At what biaxial strain in the (111) plane does ZrN (rock salt) arrive at a volume per atom of 11.947 Å³, give or take 0.020 Å³? The search below answers this with r2SCAN calculations in the unnamed plane-wave code. Runs are available at -2.4, -1.6, -0.8 and 0 % and at no other settings.

The search begins at 0 %, where the result is 12.058 Å³. It is known that stretching a crystal usually gives it more volume. Since the value found so far is too high, the search shifts accordingly to −0.8 %, where the result is 11.952 Å³. The result sits close enough to the target to count as a hit, and the search finishes after two runs.